This section determines the pressure for which Cu2ZnSnSe4 (I-42m) attains a band gap of 1.52 eV, to within 0.01 eV, using PBE0 calculations in VASP. Before these calculations, the structures were relaxed with a different method, PBEsol. Runs can be carried out only at 0, 2, 4, 6 and 8 GPa, so the answer has to be found among these settings.

As a starting point, a run at 0 GPa yields 1.26 eV. The search began at one of the two extreme settings, and the value obtained there was too low. This leaves only the settings on a single side as options, and 4 GPa was run next. It gave 1.41 eV. A straight line through the last two results reaches the target at about 6.9 GPa. The nearest available setting is 6 GPa, which gives 1.47 eV. By a linear estimate from the two most recent runs, the target lies at about 7.7 GPa. The calculation at the nearest available setting, 8 GPa, gives 1.52 eV. With this result the target of 1.52 eV is met within the tolerance, and the search ends.